Which of 11 crystals that contain chlorine has a minimum direct gap of 4.357 eV, within 0.100 eV, is determined by calculating the minimum direct gap of one candidate at a time with PBE in CP2K. Earlier calculations give the following values of formation energy for the candidates.

| candidate | formation energy (eV/atom) |
|---|---|
| Na4BN2Cl (P4/mmm) | -0.6807 |
| Rb2HfCl6 (Fm-3m) | -2.0624 |
| Na4CaTe2Cl2 (I4/mmm) | -1.3989 |
| Ca2SbCl (P3m1) | -1.4721 |
| BiSeCl (Pnma) | -0.7016 |
| PtPbCl6 (R-3m) | -0.7601 |
| Na6CdCl8 (Fm-3m) | -1.7332 |
| Li6IClO2 (P4/mmm) | -1.6857 |
| Cs2Sn4Br5Cl5 (Cm) | -1.2654 |
| Cs2LiScCl6 (R-3m) | -2.1560 |
| K5Br2Cl3 (C2/m) | -1.9952 |

For crystals that contain chlorine, earlier results indicate that the minimum direct gap is mostly smaller where the formation energy is higher. This trend is used to select the next candidate.

Cs2Sn4Br5Cl5 is calculated first. Its minimum direct gap is 3.019 eV. As the result lies below the target, Li6IClO2 is chosen next for its lower formation energy of -1.6857 eV/atom. It yields 4.328 eV. With this result the target of 4.357 eV is met within the tolerance, and the search among the crystals ends here.